**Search among crystals of space group P4/mmm for a crystal with a prescribed maximum zone-centre phonon frequency without LO shift**

The aim was to identify, among 14 crystals of space group P4/mmm, a crystal whose maximum zone-centre phonon frequency without LO shift is 293 cm⁻¹ to within 20 cm⁻¹, with each candidate calculated in turn by LDA in GPAW.

Earlier calculations provide the volume per atom for every candidate, as summarized below.

| candidate | volume per atom (Å³) |
|---|---|
| Ta3Nb | 17.165 |
| Al2CuIr | 12.914 |
| Ba2TaAlO6 | 12.434 |
| NbAlIr2 | 14.175 |
| MnNiAg2 | 13.912 |
| NbMo3 | 15.438 |
| HfTaC2 | 11.302 |
| CsPbHBr2 | 30.545 |
| VGa | 13.213 |
| NbAlCo2 | 12.123 |
| FePt | 12.998 |
| NbW3 | 15.691 |
| SnPbSeS | 25.248 |
| NbAlRh2 | 13.981 |

In earlier results for crystals of space group P4/mmm, crystals with a larger volume per atom mostly had a lower maximum zone-centre phonon frequency without LO shift, which guides the selection here.

We began with HfTaC2, whose maximum zone-centre phonon frequency without LO shift comes out as 658 cm⁻¹.

Being too high, this led us to a candidate with a larger volume per atom, namely SnPbSeS (25.248 Å³), for which the calculation gives 117 cm⁻¹.

As the result is too low, Ta3Nb was taken next because of its smaller volume per atom, 17.165 Å³, and it gives 197 cm⁻¹.

With the result below the target, we turned to NbAlIr2, whose volume per atom of 14.175 Å³ is smaller, and found 364 cm⁻¹.

On a linear estimate, the target should be met at a volume per atom near 15.446 Å³. NbMo3, with a volume per atom of 15.438 Å³, is the nearest of the remaining crystals and gives 276 cm⁻¹.

This crystal is therefore the one that was looked for, and the search ends after five runs.